Our goal is a Fermi velocity of 5.899 ×10⁵ m/s, within 0.100 ×10⁵ m/s, and the candidates are 11 crystals of space group R3m. Each is calculated separately with WC using FLEUR. It should be kept in mind that the geometries come from a prior relaxation with PBEsol.

The mean atomic mass is already known for every candidate, and the table below lists it.

| candidate | mean atomic mass (u) |
|---|---|
| MnFeSO | 39.7 |
| NiAgPBr | 69.4 |
| TiWC | 81.2 |
| HgPbTeS | 141.9 |
| HfTiSiN | 67.1 |
| NiAgPI | 81.1 |
| HfSiGe2 | 88.0 |
| WMoC | 97.3 |
| TiWN | 81.9 |
| AlAgAu | 110.6 |
| NiAgPCl | 58.2 |

In earlier results for crystals of space group R3m, a higher mean atomic mass has mostly been accompanied by a higher Fermi velocity. We use this trend to decide which of the candidates to examine. Taking HfTiSiN first, we obtain 4.676 ×10⁵ m/s. Because the last value is too low, the next candidate should have a higher mean atomic mass. NiAgPI, at 81.1 u, is chosen and yields 3.371 ×10⁵ m/s. With NiAgPI, the value moved away from the target rather than toward it. This shows that the mean atomic mass is not the only factor, and the search goes on. Being below the target, the result points toward a higher mean atomic mass, so we calculate AlAgAu (110.6 u) and find 10.477 ×10⁵ m/s. The linear estimate based on the two most recent results is a mean atomic mass of about 91.6 u. HfSiGe2 comes closest among the remaining crystals, at 88.0 u, and gives 2.129 ×10⁵ m/s. A straight line through the last two results puts the target at a mean atomic mass of about 98.2 u. Of the candidates left, WMoC comes nearest, at 97.3 u, and it gives 5.844 ×10⁵ m/s. This is within the tolerance around the target of 5.899 ×10⁵ m/s, so the crystal sought has been found.